# Workflow record: strain normal to the plane of InPd5As (P4/mmm) controlled by biaxial strain in the (001) plane

This search looked for the biaxial strain in the (001) plane that brought the strain normal to the plane of InPd5As (P4/mmm) to −3.1 %, with a tolerance of 0.3 %, using PET-MAD-S 1.6 in UPET. Calculations could be carried out only at -3, -1.5, +1.5 and +3 %.

At −3 %, the first run gave 3.3 %. The run left the value too high. As a crystal that is stretched in a plane usually gets thinner across it, the setting was moved to +1.5 %, and the result was −1.6 %. A linear estimate from the last two runs put the target at about +2.9 %, so the next run was made at the nearest available setting, +3 %. It gave −3.2 %. The result lay close enough to the target of −3.1 %, so the search stopped here.